The question was which of 10 crystals of four elements had a minimum direct gap of 2.47 eV, within 0.06 eV. We calculated the minimum direct gap one candidate at a time, with MS2 in GPAW 26.7.0. Before these calculations, the structures were relaxed with PBE. The mean atomic mass did not need calculating. It was known for all candidates, as follows.

| candidate | structure | mean atomic mass (u) |
|---|---|---|
| AlIn3SbAs3 | Pmm2 | 89.75 |
| Mg3Zn2CdS6 | P3m1 | 42.37 |
| MgZnSeS | P3m1 | 50.18 |
| KAuSeO6 | P312 | 45.67 |
| Ba2TiPbO6 | Amm2 | 62.57 |
| Ca2ZrTiO6 | P4/mmm | 31.52 |
| Al3InAs2P2 | Pm | 50.94 |
| Ba2ClOF | Cmme | 69.02 |
| Mg5HgTe4Se2 | P3m1 | 82.54 |
| AlGa2BAs4 | Pm | 59.62 |

Among crystals of four elements, a higher mean atomic mass had mostly gone with a smaller minimum direct gap in earlier results. We used this to choose. We started with Mg3Zn2CdS6. It gave 2.30 eV. The value fell short, so we moved to a lower mean atomic mass. Ca2ZrTiO6, at 31.52 u, gave 2.43 eV. This was the one. It met the target of 2.47 eV, and the search ended after two runs.